# Finding the biaxial strain in the (001) plane that gives Ga6Sb5As (Cm) its wanted strain normal to the plane

At which biaxial strain in the (001) plane does the strain normal to the plane of Ga6Sb5As (Cm) reach -0.520 %, within 0.050 %? Calculations with PET-MAD-S 1.6 in UPET answer this. The available runs use -1, -0.5, +0.5 and +1 %, and nothing lies in between.

A first run at -1 % returns 0.554 %.

So far the value is too high. We know that a crystal that is stretched in a plane usually gets thinner across it. This points to +0.5 % as the next setting, and it yields -0.252 %.

Drawing a straight line through the last two results, we expect the target at about +1.00 %. The closest setting we can use is +1 %, which yields -0.503 %.

The search ends here, since the result matches -0.520 % within the tolerance.